**Matching a target band gap within crystals of space group Pa-3**

Among 9 crystals of space group Pa-3, we look for a band gap of 1.14 eV, within 0.10 eV, by computing one candidate at a time with r2SCAN in the unnamed plane-wave code. Earlier calculations provide the volume per atom of each candidate, listed in the following table.

```
candidate,volume per atom (Å³)
CdO2,12.5
PtSb2,22.9
FeS2,13.2
SnO2,11.1
HfO2,11.4
ZnO2,9.6
ZnSe2,20.9
MgO2,9.4
ZnS2,17.5
```

The choice of candidates follows a trend seen in earlier results for crystals of space group Pa-3. In these, a larger volume per atom usually comes with a smaller band gap.

The search begins with HfO2, which yields 4.47 eV.

The result lies above the target, which points to PtSb2 with its larger volume per atom of 22.9 Å³. It yields 0.02 eV.

A linear estimate from the last two results places the target near a volume per atom of 20.0 Å³. The nearest remaining candidate, ZnSe2 with 20.9 Å³, yields 1.18 eV.

We reach the target with ZnSe2, at 1.18 eV, after three runs in total.